The aim is to find the share of Ca replaced by Sr that gives Ca2ZnN2 (I4/mmm) a Debye temperature of 479.32 K, to within 6.00 K. We run calculations with PBEsol in VASP to find it. Only the following settings are possible for the runs: 0, 25, 50, 75 and 100 %.

We start at 50 %. The result is 396.08 K. This is too low. One run does not show which way to go. So we make a second run at 100 %. It gives 349.90 K.

The result moved away from the target. We turn around and run at 0 %. It gives 477.61 K. That is close enough to the target of 479.32 K. The search stops here.